Which of 12 crystals of space group P4/mmm that contain oxygen has a mean nearest-neighbour distance of 2.01 Å, within 0.01 Å? We calculate the mean nearest-neighbour distance for one candidate at a time. Each run uses r2SCAN in GPAW. We already have the mean atomic mass of each candidate. The table shows these values.

\begin{tabular}{lr}
\hline
candidate & mean atomic mass (u) \\
\hline
LaTiSeO2 & 59.5 \\
BaTaAsO2 & 85.0 \\
Sr2ZrTiO6 & 41.0 \\
Sr3Zr2SnO9 & 47.2 \\
LaTiTeO2 & 69.3 \\
Sr2TiNbO6 & 41.2 \\
NbAlPb2O6 & 63.0 \\
BaTaPO2 & 76.3 \\
IrWO6 & 59.0 \\
WSO2 & 62.0 \\
BaTaNO2 & 72.9 \\
TiNbPb2O6 & 65.1 \\
\hline
\end{tabular}

For crystals of space group P4/mmm that contain oxygen, earlier results link two properties. A higher mean atomic mass mostly comes with a larger mean nearest-neighbour distance. We pick candidates with this in mind. The first candidate is BaTaNO2. Its mean nearest-neighbour distance comes out as 2.22 Å. The result is above the target. The next candidate should have a lower mean atomic mass. We take IrWO6, whose mean atomic mass is 59.0 u. It gives 1.88 Å. Draw a straight line through the last two points. It meets the target at a mean atomic mass of about 64.3 u. We take TiNbPb2O6, with 65.1 u, which gives 2.14 Å. A straight line through the last two results puts the target at a mean atomic mass of about 62.0 u. Of the remaining candidates, WSO2 comes nearest, with 62.0 u. It gives 2.01 Å. This crystal meets the tolerance. The search ends after four runs.